The question was which of 13 crystals of space group R3m had a minimum optical phonon frequency of 81.3 cm⁻¹, within 4.0 cm⁻¹. It was answered by r2SCAN calculations in the unnamed code, one candidate after another.

Earlier calculations had already given the mean nearest-neighbour distance for every candidate, as shown in the following table.

```
candidate    mean nearest-neighbour distance (Å)
ZnCd4Te3Se2                               2.6672
CsKNb2O6                                  2.0629
LiYTe2                                    2.8589
Al3In2AsP4                                2.4078
Fe3PO7                                    1.7392
Ga8As4P3N                                 2.2675
AlIn4Sb5                                  2.7841
Ga3In2N5                                  1.9915
AlIn4N5                                   2.0738
Al3GaInN5                                 1.9174
Al2GaIn2Sb5                               2.6983
WMoN                                      2.1534
Cd5Te2Se2S                                2.6608
```

Candidates were chosen using a trend seen in earlier results for crystals of space group R3m, where a larger mean nearest-neighbour distance mostly came with a lower minimum optical phonon frequency.

The search started from Cd5Te2Se2S, which gave 21.1 cm⁻¹.

The value fell short of the target, so the search moved to a smaller mean nearest-neighbour distance, taking CsKNb2O6 (2.0629 Å). It gave 142.8 cm⁻¹.

From the last two results, a straight line pointed to a mean nearest-neighbour distance of about 2.3650 Å. The remaining crystal closest to this was Al3In2AsP4, with 2.4078 Å. Its result was 45.5 cm⁻¹.

A straight line through the last two results put the target at a mean nearest-neighbour distance of about 2.2809 Å. Of the crystals left, Ga8As4P3N came nearest (2.2675 Å), and it gave 64.6 cm⁻¹.

The straight line through the two latest results met the target at a mean nearest-neighbour distance of about 2.1448 Å, and WMoN, at 2.1534 Å, was the nearest candidate left. It gave 113.3 cm⁻¹.

No crystal was found. Over five runs, the computed values, together with the search rule, narrowed the expected mean nearest-neighbour distance to the range from 2.1534 Å to 2.2675 Å. No untried candidate lay in this range. The closest computed value was 64.6 cm⁻¹, for Ga8As4P3N.